### Search over strain along [110] under uniaxial stress for a target mean nearest-neighbour distance in MnGa4FeO8 (F-43m)

Sought here is the strain along [110] under uniaxial stress that gives MnGa4FeO8 (F-43m) a mean nearest-neighbour distance of 2.027 Å within 0.001 Å. The values come from PET-OMat-S in UPET 0.3.1. Sampling is restricted to -3.6, -2.4, -1.2 and 0 %, with nothing in between.

First run: 0 %, giving 2.033 Å. The value so far is too high. Since stretching a crystal usually moves its atoms apart, the next run moves to -2.4 %, which gives 2.020 Å. From the last two results, a straight line suggests roughly -1.1 %. The nearest choice is -1.2 %, which gives 2.027 Å. This falls within the tolerance, so the search for 2.027 Å ends with three runs.